Calculations at the rVV10 level in the unnamed code were used to locate the biaxial strain in the (010) plane at which SnO (Pmn2_1) attains a maximum zone-centre phonon frequency without LO shift of 458.2 cm⁻¹, to within 0.6 cm⁻¹. Runs can be carried out only at -2.4, -1.2, 0, +1.2 and +2.4 %, with no intermediate settings.

At 0 %, the initial run returns 463.6 cm⁻¹. With the value above the target and only one point available, we added a run at -1.2 %, which yields 460.7 cm⁻¹. From a straight line through the last two points, the target should lie at roughly -2.2 %. The run at -2.4 %, the nearest setting available, yields 457.8 cm⁻¹. Since this is within the tolerance, the search is complete after three runs.